At which biaxial strain in the (10-10) plane does the in-plane stress of Ba3Nb2SnO9 (P-3m1) hit 6.00 GPa, within 0.60 GPa? We find out by running PBEsol calculations in VASP 6.6.1. We can run the calculations at -2, -1, +1 and +2 % and at no other settings.

Starting point: -2 %, which gives -6.49 GPa. So far the result is too low. We know that more stretching needs more tensile stress, so that points to +1 % as the next setting. It gives 2.98 GPa. A linear estimate from the last two points puts the target near +2.0 %, so we run the closest setting, +2 %, and get 5.78 GPa. Good enough: it is inside the tolerance band around 6.00 GPa, so no further runs are needed.